The task is to find the strain along [001] under uniaxial stress that brings the band gap of Si2GeN4 (P2_1/m) to 3.352 eV, within 0.020 eV, using PBE in GPAW. The runs available to us cover 0, +0.8, +1.6 and +2.4 %, and nothing in between.

The first run, at 0 %, gives 3.521 eV. Look at where we started: an end of the range, and the value was already too high. Only one direction is left, so we go to +0.8 %, which gives 3.459 eV. Drawing a straight line through these two points, the target falls at roughly +2.18 %. We go to +2.4 %, the closest setting we can use, and get 3.311 eV. Put a straight line through the last two results and it crosses the target around +1.96 %. The closest setting on offer is +1.6 %, which gives 3.389 eV. No available setting works. The target of 3.352 eV lies between the results for +1.6 % and +2.4 %, two neighbouring settings, yet both miss the tolerance. Of the two, +1.6 % is closest with 3.389 eV. Drawing a line between them, we would hit the target near +1.98 %.